# Finding a wanted ionisation energy among films with (010) faces

I used r2SCAN in the unnamed code to find which of 16 films with (010) faces reaches an ionisation energy of 7.34 eV. The tolerance was 0.10 eV, and each run covered one candidate. Earlier calculations give the mean nearest-neighbour distance of each candidate. Here they are:

```
candidate	crystal structure	film	mean nearest-neighbour distance (Å)
Si2N2O(010)	Cmc2_1	5.5 Å	1.63
NiWO4(010)	P2/c	16.9 Å	1.85
AlGaInP3(010)	Imm2	4.0 Å	2.32
YGaIn2N4(010)	Cm	7.1 Å	2.01
CdSiN2(010)	Pna2_1	16.7 Å	1.85
Sc2InN3(010)	Immm	4.6 Å	2.19
SiO2(010)	Pna2_1	17.8 Å	1.60
AlGa3PN3(010)	Cm	8.3 Å	1.94
Mg6Se5S(010)	C2/m	17.2 Å	2.63
BaSe2(010)	C2/c	4.8 Å	2.65
ZrO2(010)	Pca2_1	15.3 Å	2.07
SrW2O6(010)	C2/m	13.2 Å	1.93
SrN6(010)	Fddd	8.6 Å	1.38
Al6As5P(010)	Cm	6.0 Å	2.41
Zn2CdHg2Te5(010)	Imm2	8.9 Å	2.70
Mg2CdSeS2(010)	Cmc2_1	3.6 Å	2.40
```

I went by a trend seen in earlier results for films with (010) faces. Those with a larger mean nearest-neighbour distance mostly have a lower ionisation energy. I started with Mg2CdSeS2(010), which gives 6.41 eV. This falls short. ZrO2(010) has a smaller mean nearest-neighbour distance, 2.07 Å, so I tried it next. It gives 7.32 eV. So this is the crystal that meets 7.34 eV.